At which share of Bi replaced by Sc does the lattice parameter b of Bi2SeO2 (I4/mmm) come to 5.37 Å, within 0.01 Å? We answer this with calculations using PBEsol in GPAW. The settings available for the runs were 0, 25, 50 and 75 %, and no others.

Our first run is at 25 %, and it comes out at 5.39 Å. The value is above the target. With only one run we cannot tell which direction helps, so we try 0 % as well, which gives 5.48 Å.

That moved away from the target, so the next run is on the other side, at 75 %, with 5.18 Å. With the target between the results at 25 % and 75 %, 50 % is the natural next choice. It gives 5.34 Å. Between the neighbouring settings 25 % and 50 %, the result passes from one side of 5.37 Å to the other, yet neither value is within the tolerance. We therefore keep 25 %, which gives 5.39 Å. A straight line through the two results suggests that the target would be met at about 35 %.